# Crystals of space group P-6m2: search for a given maximum atomic spin moment

The question was which of 10 crystals of space group P-6m2 has a maximum atomic spin moment of 3.91 μB, within 0.10 μB. We calculated the maximum atomic spin moment for one candidate at a time with PBEsol in VASP. The structures used here had been relaxed beforehand with PBE.

Earlier calculations had given the density of states near the Fermi level for every candidate, as shown in the following table.

| candidate | DOS within 0.2 eV of the Fermi level (states/eV per atom) |
|---|---|
| La2Mn2N3Cl3 | 0.22 |
| TiMoN2 | 0.60 |
| RuBC | 0.83 |
| La2MoN2O2 | 0.26 |
| Mn2In2N3Cl3 | 0.18 |
| GaFe6Sn | 0.60 |
| Mn2BiSb | 0.55 |
| CoBC | 1.05 |
| Fe3W3Sn2 | 0.52 |
| Fe3Mo3Sn2 | 0.55 |

Among crystals of space group P-6m2, a higher density of states near the Fermi level had mostly gone with a smaller maximum atomic spin moment in earlier results, and we chose candidates accordingly.

First calculated was RuBC, with a maximum atomic spin moment of 0.67 μB. This was too low, so a crystal with a lower density of states near the Fermi level came next: Mn2In2N3Cl3, whose density of states near the Fermi level is 0.18 states/eV per atom. It gave 3.85 μB. That matched the target of 3.91 μB, and no further crystals were checked.